**Biaxial strain in the (010) plane as a handle on the strain normal to the plane of ZrTiPt2Si4 (Pm)**

We look for the biaxial strain in the (010) plane that gives ZrTiPt2Si4 (Pm) a strain normal to the plane of 0.756 %, within 0.200 %, using PET-MAD-S 1.6 calculations in UPET. You may choose from -1.5, -0.75, +0.75 and +1.5 %, and no other settings are possible.

At +1.5 %, the first run gives -1.401 %. So far the result is too low, and it is known that a crystal that is stretched in a plane usually gets thinner across it. The search therefore continues with +0.75 % and obtains -0.703 %.

Taking a straight line through the last two points, the target falls at about -0.82 %. Running at the nearest setting, -0.75 %, gives 0.827 %. The target of 0.756 % is now met within the tolerance, and the search is complete.